**Search of films with (100) faces for a specified value of ionisation energy**

The aim is to identify which of 11 films with (100) faces has an ionisation energy of 4.687 eV, within 0.100 eV. The ionisation energy is calculated for one candidate at a time, using PBEsol in GPAW 26.7.0. The table below lists the previously calculated band gap for each of the candidates.

```
candidate       crystal structure             film  band gap (eV)
YSc2InN4(100)              I4/mmm           11.6 Å           0.91
GeO2(100)                P4_2/mnm           11.1 Å           1.98
SiGeSn(100)                  C2/m  6.2 Å, H-capped           0.88
GeSn(100)                    Pmma  8.6 Å, H-capped           0.62
Al4GaSb5(100)                Imm2            4.4 Å           1.31
LiBeAs(100)                P4/nmm            3.7 Å           1.42
AlIn2Sb3(100)               I-4m2            4.5 Å           1.05
SiGe4Sn(100)                 Imm2  4.1 Å, H-capped           1.46
SrCa2F6(100)               I4/mmm            5.9 Å           5.38
Cd2HgSe2S(100)               Imm2            6.4 Å           1.17
LiGaS2(100)                Pna2_1            9.8 Å           2.46
```

Among films with (100) faces, a larger band gap has mostly been found together with a higher ionisation energy in earlier results, and the search is directed accordingly. AlIn2Sb3(100) is taken as the first candidate. The calculated ionisation energy is 4.887 eV. The target has been exceeded, which calls for a smaller band gap. The next candidate is SiGeSn(100), with 0.88 eV, and the result is 4.707 eV. This crystal is therefore the one sought, and the search ends after two runs.